Si6GeSn (P-42m): the share of Si replaced by Pb required for a given mean nearest-neighbour distance

What share of Si replaced by Pb brings the mean nearest-neighbour distance of Si6GeSn (P-42m) to 2.874 Å, within 0.020 Å? This was settled by calculations with r2SCAN, using the unnamed code. The answer has to be looked for among 0, 16.7, 50, 83.3 and 100 %, since runs are possible at these settings only.

A value of 2.459 Å was obtained from the first run, at 16.7 %.

Too low a value was obtained, and one run does not show which way to go. A second run at 50 % gave 2.561 Å.

Going further in the same direction, a run at 83.3 % was made, giving 2.795 Å.

A straight line through the last two results gives about 95 % for the target. The nearest available setting is 100 %, which gave 2.863 Å.

With this result the target of 2.874 Å is reached within the tolerance, and the search was ended after four runs.